**Screening crystals that contain bismuth for a specified density**

To find which of 13 crystals that contain bismuth reaches a density of 10.1 g/cm³ within 0.2 g/cm³, the density is calculated for one candidate after another with PBE in the unnamed plane-wave code.

The following table gives the known mean atomic mass of every candidate.

```
candidate            mean atomic mass (u)
AuBiCl4 (F-43m)                     91.29
GaBi2Sb3S (P-62m)                  126.43
CsBi3 (Cu3Au type)                 189.96
Bi2Se3 (P-62m)                     130.97
SnBi3O (P4mm)                      152.33
B2BiAs (P-4m2)                      76.38
GeBi3 (P6_3/mmc)                   174.89
YbBi (CsCl type)                   191.01
Bi3H2 (R-3m)                       125.79
Ta2Bi2O (P6/mmm)                   159.17
Ti2BiO3 (P-3m1)                     58.79
TaBi3O7 (Cm)                        83.63
Be2Bi (cubic Laves)                 75.67
```

The choice follows a trend seen in earlier results for crystals that contain bismuth: where the mean atomic mass is higher, the density is mostly higher.

Starting with Bi3H2 gives a density of 9.5 g/cm³.

This is too low, so the next candidate has a higher mean atomic mass: SnBi3O, with 152.33 u. It gives 6.2 g/cm³.

The result for SnBi3O lies further from the target, although the mean atomic mass suggested otherwise. The search continues with this in mind. To bring the value up, YbBi is taken next, with a higher mean atomic mass of 191.01 u. It gives 10.1 g/cm³.

This crystal meets the criterion, so no further candidates are checked.